Calculations in GPAW with PBE+D3(BJ) give the effective hole mass of one candidate at a time. The search covers 13 crystals that contain oxygen. The target is 0.77 mₑ, within 0.10 mₑ. Each crystal structure was first relaxed with PBEsol, then used in these calculations.

The minimum direct gap of every candidate is known from earlier calculations. Here they are.

| candidate | minimum direct gap (eV) |
|---|---|
| Cu3AuO2 (R-3m) | 0.448 |
| BaCa3O4 (C2/m) | 3.093 |
| KCu3O2 (R-3m) | 1.560 |
| KBe2BO3F2 (R32) | 6.303 |
| Bi2TeO6 (R-3) | 2.806 |
| KTl2AsO4 (I-42m) | 0.904 |
| Si3SnO8 (R3m) | 3.233 |
| SiCO4 (C222_1) | 6.673 |
| CsAgO (I4/mmm) | 1.516 |
| NaCu3O2 (R-3m) | 1.323 |
| Si2N2O (Cmc2_1) | 5.181 |
| Al2GeSnO6 (R3) | 1.929 |
| CdGeH2O4 (Pm) | 1.470 |

A rule from earlier results applies to crystals that contain oxygen. Those with a larger minimum direct gap mostly have a larger effective hole mass. So the minimum direct gap guides the choice.

For Si3SnO8, the first candidate, the calculation gives 2.19 mₑ. Too high. We move to a smaller minimum direct gap and pick KTl2AsO4 (0.904 eV). The result is 0.40 mₑ. The linear estimate is a minimum direct gap of about 1.385 eV. Nearest among the rest is NaCu3O2, with 1.323 eV. Its result is 0.78 mₑ. The result matches 0.77 mₑ within the tolerance. The search among the crystals stops here.